The biaxial strain in the (0001) plane at which MgCl2 (CdI2 type) reaches a desired maximum zone-centre phonon frequency without LO shift

We look for the biaxial strain in the (0001) plane that brings the maximum zone-centre phonon frequency without LO shift of MgCl2 (CdI2 type) to 327.9 cm⁻¹, within 0.7 cm⁻¹, using rVV10 calculations in the unnamed code. Each candidate setting must come from this list: 0, +0.5, +1 and +1.5 %.

The search opens at 0 % with a result of 332.7 cm⁻¹. No setting lies past the first one, and that first run gives a value that is too high. The search therefore turns to the remaining side and tries +1 %, which produces 323.8 cm⁻¹. A linear estimate places the target around +0.54 %. We take the nearest setting, +0.5 %, and obtain 328.2 cm⁻¹. The value falls inside the tolerance around the target, which ends the search after three runs.

Every run mentioned so far appears in the table below, listed in the order it took place.

| strain (%) | max. phonon at Γ, no LO shift (cm⁻¹) |
|---|---|
| 0 | 332.7 |
| 1 | 323.8 |
| 0.5 | 328.2 |